## The elastic constant C13 of crystals that contain tantalum: a targeted search

The target is an elastic constant C13 of 208.0 GPa, within 6.0 GPa, among 15 crystals that contain tantalum. The elastic constant C13 is obtained for one candidate at a time from PBEsol calculations in Quantum ESPRESSO 7.5. The table below gives, for each candidate, the formation energy from earlier calculations.

<table>
<tr><th>candidate</th><th>structure</th><th>formation energy (eV/atom)</th></tr>
<tr><td>TiTa2Ru3</td><td>P4/mmm</td><td>−0.45</td></tr>
<tr><td>TaCo2Ru</td><td>P4/mmm</td><td>−0.21</td></tr>
<tr><td>TaRh2Ir</td><td>P4/mmm</td><td>−0.65</td></tr>
<tr><td>TaP</td><td>WC type</td><td>−1.02</td></tr>
<tr><td>TaSi2</td><td>I4/mmm</td><td>−0.50</td></tr>
<tr><td>Rb2KTaO8</td><td>I-42m</td><td>−1.49</td></tr>
<tr><td>HfTaNbC3</td><td>I4mm</td><td>−0.78</td></tr>
<tr><td>TiTaAl2</td><td>P4/mmm</td><td>−0.32</td></tr>
<tr><td>Zr2TiTaN4</td><td>P4/mmm</td><td>−1.71</td></tr>
<tr><td>ZrTi2TaN4</td><td>P4mm</td><td>−1.72</td></tr>
<tr><td>Na2TaNbO6</td><td>P4/mmm</td><td>−2.63</td></tr>
<tr><td>SrTaNO2</td><td>P4mm</td><td>−2.49</td></tr>
<tr><td>TaW2C3</td><td>P-6m2</td><td>−0.25</td></tr>
<tr><td>Ba2ScTaO6</td><td>P4/mmm</td><td>−3.28</td></tr>
<tr><td>Zr2TaC2N</td><td>P-3m1</td><td>−1.25</td></tr>
</table>

Within crystals that contain tantalum, earlier results show a higher elastic constant C13 mostly accompanying a higher formation energy, which guides the selection.

The first candidate is TaW2C3, whose elastic constant C13 comes out as 172.4 GPa. As the value falls short of the target, the next candidate is chosen with a higher formation energy. This is TaCo2Ru (−0.21 eV/atom), which yields 206.1 GPa. The search is complete, since this crystal meets the target, 208.0 GPa.